The question was at which isotropic strain TiC (rock salt) would have a pressure of 19.1 GPa, to within 3.0 GPa. Calculations with PBE in the unnamed plane-wave code were used to answer it. Runs were possible only at the settings -2.38, -1.19, +3.02, +4.16 and +5.97 %, so the calculations were limited to these values.

At +4.16 %, the first calculation gave -23.9 GPa. At this point the value was too low. From physics, compressing the lattice raises the pressure. Following this, -1.19 % was run next and gave 9.7 GPa. A straight line through the last two runs reached the target at about -2.7 %. The nearest available setting was -2.38 %, which gave 20.9 GPa. This met the target of 19.1 GPa within the tolerance, so the search was complete.